This report tracks a search: we vary the share of S replaced by Te for BaS (rock salt) until its maximum zone-centre vibration frequency reaches 132.75 cm⁻¹ within 4.00 cm⁻¹, calculating with PBEsol in VASP. At present the workflow accepts just the settings 0, 25, 50, 75 and 100 %.

We begin with a run at 0 %, which gives 173.18 cm⁻¹. At the outermost setting the first run gives a value that is too high. The remaining candidates all lie on one side, and the next run, with 50 %, gives 135.06 cm⁻¹. That meets the tolerance, and the search for 132.75 cm⁻¹ ends here.